# A screen of single layers by in-plane Young's modulus

Among 8 single layers, one was sought with an in-plane Young's modulus of 32.37 N/m, within 3.00 N/m. The PET-OMAD-S calculations, run in UPET 0.3.1, took one candidate at a time. Previous calculations supplied the starting point, namely the mean nearest-neighbour distance of each candidate, listed here.

| candidate | mean nearest-neighbour distance (Å) |
|---|---|
| TiSe2 | 2.534 |
| ZrS2 | 2.548 |
| Bi | 2.988 |
| C | 1.421 |
| Mo2SeS3 | 2.408 |
| GeSnS2 | 2.459 |
| ZrSe2 | 2.674 |
| HfSe2 | 2.673 |

For single layers, earlier results suggested that a larger mean nearest-neighbour distance usually meant a lower in-plane Young's modulus, so the search followed that lead. HfSe2 was calculated first. Its in-plane Young's modulus came to 59.71 N/m. Too high, and the search moved to a larger mean nearest-neighbour distance, choosing ZrSe2 (2.674 Å), which gave 59.59 N/m. The value was too high, pointing to a larger mean nearest-neighbour distance. The next candidate, Bi with 2.988 Å, gave 30.97 N/m. That was close enough to 32.37 N/m, so this crystal was the one the search had been looking for. It took three runs.